Finding the biaxial strain in the (001) plane that gives ZrHfSi2O8 (I-4m2) a chosen volume per atom

The task here is to find the biaxial strain in the (001) plane that brings the volume per atom of ZrHfSi2O8 (I-4m2) to 11.375 Å³, with a tolerance of 0.020 Å³. The answer comes from calculations with PBE using the unnamed plane-wave code. Calculations are available only at the following settings: -0.8, 0, +0.8 and +1.6 %.

The search begins at 0 %, where the result is 11.128 Å³. The value so far is too low. Since stretching a crystal usually gives it more volume, the next setting should lie on the side this indicates, so we try +1.6 %. It gives 11.379 Å³. This lies close enough to the target, and we stop here.